**Search over share of Si replaced by Ge for a target transverse speed of sound in LiGaSi (half-Heusler)**

We asked at which share of Si replaced by Ge the transverse speed of sound of LiGaSi (half-Heusler) reaches 3.64 km/s, to within 0.04 km/s, and answered this with PBEsol calculations in GPAW 26.7.0. Runs could be performed only at 0, 25, 50, 75 and 100 %.

Starting at 25 %, we obtain 3.44 km/s. The value is below the target. Since one run alone cannot tell us which way to go, we tried 0 % next and obtained 3.62 km/s. The result falls within the tolerance, which completes the search after two runs.